At which share of Cl replaced by Br does the band gap of Mg2PCl (P-6m2) come to 1.141 eV, within 0.020 eV? Calculations with PBEsol in VASP answer this. No values are stored for settings other than 0, 33.3, 66.7 and 100 %.

A first calculation at 100 % yields 0.777 eV. A first run at the edge of the range gave a value that was too low. Because settings remain on one side only, 66.7 % is tried next. It gives 0.883 eV. The last step went the right way but not far enough, so the next run goes further, to 0 %. It gives 1.151 eV. With the target of 1.141 eV met within the tolerance, the search ends.